This search looks for the biaxial strain in the (111) plane that brings the density of BN (zinc blende) to 3.451 g/cm³ within 0.006 g/cm³, using Quantum ESPRESSO with PBEsol. The settings available for a run are -1, -0.5, 0, +0.5 and +1 %, and nothing in between.

The first run, at 0 %, gives 3.512 g/cm³. Running +0.5 % next gives 3.480 g/cm³. This setting was chosen because the value was too high and stretching a crystal usually lowers its density.

Drawing a straight line through the last two points puts the target near +0.95 %. We run at +1 %, the closest setting we can use, and get 3.448 g/cm³. This meets the target within the tolerance. The search took three runs in total.